The aim is to find the biaxial strain in the (10-10) plane that brings the in-plane stress of CdSe (wurtzite) to 1.429 GPa, to within 0.100 GPa. Calculations use r2SCAN in the unnamed code. We can run at -2, -1, +1 and +2 % only.

First, at +1 %: 0.691 GPa. The value so far is too low. Since more stretching needs more tensile stress, the next run uses +2 %, which gives 1.381 GPa. This lies within the tolerance of the target, so the search ends after two runs.